The question here is which pressure gives Cu3Pd3Sn2 (R-3m) a lattice parameter a of 4.29 Å, within 0.01 Å, and we settled it with PET-MAD-S 1.6 calculations in UPET 0.3.1. Calculations are available only at 0, 4, 8 and 16 GPa, so the answer is limited to these settings.

The search began at 4 GPa, where the value is 4.33 Å.

It is known that pressure usually shortens the lattice parameters. As the value so far is too high, the search turned to 8 GPa, where the result was 4.29 Å. The target, 4.29 Å, is thus reached within the tolerance after two runs, and the search ends.